At which pressure does the volume per atom of SiC (R3m) hit 10.21 Å³, within 0.02 Å³? We find out by running EDIP calculations in LAMMPS. We can run the calculations at 0, 2, 4, 6 and 8 GPa and at no other settings.

Our first run is at 0 GPa. It comes out at 10.38 Å³. So far the result is too high. We know that pressure lowers the volume per atom, so that points to 2 GPa as the next setting. It gives 10.29 Å³.

The straight line through the two most recent runs hits the target around 3.8 GPa. At 4 GPa, the nearest available setting, we get 10.20 Å³. Close enough to the target of 10.21 Å³, so we are done after three runs.